The question is which strain along [110] under uniaxial stress brings the mean nearest-neighbour distance of Co4Ni5Mo3 (P4/mmm) to 2.4673 Å, within 0.0020 Å. It is answered by PBEsol calculations carried out with VASP 6.6.1. Runs are available at -2.25, -1.5, -0.75 and 0 % and at no intermediate or further settings.

The run at 0 % is the first and gives 2.4956 Å.

It is known that stretching a crystal usually moves its atoms apart. With the current value too high, this points to -1.5 % as the next setting. The run gave 2.4679 Å.

This is within the tolerance, so the search ends after two runs.